We wish to identify which of 14 crystals that contain oxygen comes within 0.02 Å of a mean nearest-neighbour distance of 2.20 Å. Each candidate is calculated separately in MACE 0.3.16 with MACE-MPA-0. To guide the search we use the mean atomic mass, which is known for each candidate and shown in the following table.

```json
[
  {"candidate": "Sr2ZnMoO6", "structure": "I4/m", "mean atomic mass (u)": 43.26},
  {"candidate": "ZrNbO4", "structure": "P2_1", "mean atomic mass (u)": 41.35},
  {"candidate": "W3MoO12", "structure": "Pmm2", "mean atomic mass (u)": 52.47},
  {"candidate": "RbCa2Nb3O10", "structure": "P4/mmm", "mean atomic mass (u)": 37.77},
  {"candidate": "TiCdAg2O4", "structure": "P-3m1", "mean atomic mass (u)": 55.00},
  {"candidate": "AlAuSeO", "structure": "P4/nmm", "mean atomic mass (u)": 79.73},
  {"candidate": "Mg2ScBiO6", "structure": "P4/mmm", "mean atomic mass (u)": 39.85},
  {"candidate": "LaZnO2", "structure": "P4/mmm", "mean atomic mass (u)": 59.07},
  {"candidate": "Ge2PNO", "structure": "Cc", "mean atomic mass (u)": 41.25},
  {"candidate": "MgZn3Si4O12", "structure": "C2", "mean atomic mass (u)": 26.24},
  {"candidate": "Na2ScTa2O8", "structure": "P4/mmm", "mean atomic mass (u)": 44.68},
  {"candidate": "ZnBe5O6", "structure": "P31m", "mean atomic mass (u)": 17.20},
  {"candidate": "La2NiSnO6", "structure": "P2_1/c", "mean atomic mass (u)": 55.12},
  {"candidate": "BaPbO3", "structure": "cubic perovskite", "mean atomic mass (u)": 78.51}
]
```

To choose among the candidates, we can draw on earlier results for crystals that contain oxygen. In these, crystals with a higher mean atomic mass mostly have a larger mean nearest-neighbour distance.

We begin with RbCa2Nb3O10. Its mean nearest-neighbour distance comes out as 2.09 Å.

The result lies below the target. We therefore turn to Na2ScTa2O8, which has a higher mean atomic mass of 44.68 u, and obtain 2.20 Å.

This crystal therefore meets the target of 2.20 Å, and the search is complete. It took two runs.